This section identifies a crystal among 12 crystals that contain aluminium whose band gap equals 8.66 eV within 0.30 eV. Each candidate is calculated in turn with PBE0@PBE in GPAW. A preceding relaxation with PBE provides the crystal structures used here. The candidates and their known mean atomic mass are as follows.

| candidate | mean atomic mass (u) |
|---|---|
| Al4SbAsP2 (Cm) | 45.82 |
| Al2SeS (Pmn2_1) | 41.25 |
| Al4AsP3 (P-43m) | 34.47 |
| AlNO4 (I-4) | 17.50 |
| AlF3 (R-3c) | 20.99 |
| AlGaO3 (R3c) | 28.94 |
| Al4SbAs2P (Pmm2) | 51.31 |
| TaAlO4 (I-4m2) | 45.32 |
| Al4GaSb5 (Cm) | 78.65 |
| AlGaO3 (R-3) | 28.94 |
| AlAgTe2 (I-42d) | 97.51 |
| AlInB2N4 (P3m1) | 27.43 |

The choice of candidates follows a trend seen in earlier results for crystals that contain aluminium. In these, a higher mean atomic mass usually comes with a smaller band gap.

We start with TaAlO4 and obtain a band gap of 4.80 eV. The result lies below the target, which points to AlNO4 with its lower mean atomic mass of 17.50 u. It yields 8.56 eV. This crystal fulfils the criterion, which concludes the search.